At what pressure is the Fermi velocity of SrPbP (P-6m2) equal to 6.373 ×10⁵ m/s, within 0.010 ×10⁵ m/s? We settle this with PBEsol+D3(BJ) calculations in GPAW 26.7.0. Before these calculations, the crystal structures were relaxed with a different method, PBE. Only the settings 0, 2, 4 and 6 GPa can actually be computed here.

The first run, at 0 GPa, gives 6.559 ×10⁵ m/s. We started at the edge of the range and landed too high. From here the search can only go one way, so we try 4 GPa. This gives 6.283 ×10⁵ m/s. Going by a straight line through the two latest runs, the target sits at about 2.7 GPa. We run at 2 GPa and obtain 6.378 ×10⁵ m/s. With 6.378 ×10⁵ m/s at 2 GPa, we have reached the target of 6.373 ×10⁵ m/s after three runs.